At which strain along [0001] under uniaxial stress does the maximum zone-centre phonon frequency without LO shift of GaAlAs2 (R3m) reach 341.43 cm⁻¹, within 0.40 cm⁻¹? Calculations with PET-OMAD-S in UPET answer this. Results can be obtained at 0, +1.2, +2.4 and +3.6 % only.

At 0 %, the first calculation gives 349.94 cm⁻¹. At the extreme setting of the first run, the value is too high. This leaves settings on one side only. The search moves to +1.2 %. It gives 346.16 cm⁻¹. Joined by a straight line, the last two runs reach the target at about +2.7 %. So the next run is at +2.4 %, the nearest setting available. It gives 343.91 cm⁻¹. The linear estimate from the last two runs is about +3.7 %. The next run uses the nearest available setting, +3.6 %, and gives 341.69 cm⁻¹. The result is close enough to the target. No further runs are needed.